Tuning the minimum direct gap of Ga2AsP (P-4m2) through the biaxial strain in the (001) plane

Calculations with MS2 in GPAW 26.7.0 are used to find the biaxial strain in the (001) plane at which the minimum direct gap of Ga2AsP (P-4m2) comes to 1.39 eV, within 0.01 eV. The atomic positions and cell shapes were taken from PBE relaxations done beforehand. The available runs cover -1.6, -0.8, 0, +0.8 and +1.6 % and nothing in between.

We start at 0 % and obtain 1.31 eV. That is too low, and a single run does not show which way to go, so a second run follows at +0.8 %. It gives 1.24 eV. A linear estimate from the last two results points to about −0.91 %. We run the nearest available setting, −0.8 %, and get 1.36 eV. That step went the right way but not far enough, so the next run goes further, to −1.6 %. It gives 1.40 eV. This result falls inside the tolerance, and the search stops here. An interpolation between the runs places exactly 1.39 eV near −1.400 %.